The aim here is to find the biaxial strain in the (001) plane at which the volume per atom of Au (fcc) reaches 17.49 Å³, within 0.01 Å³. Calculations with r2SCAN in VASP provide the answer. Runs are available at -2.25, -1.5, -0.75 and 0 % and at no other settings.

A first calculation at 0 % yields 17.57 Å³. So far the result is too high. Physics offers a guide here: stretching a crystal usually gives it more volume. Following that hint, the next run uses -1.5 % and yields 17.49 Å³. The result sits close enough to the target to count as a hit, and the search finishes after two runs.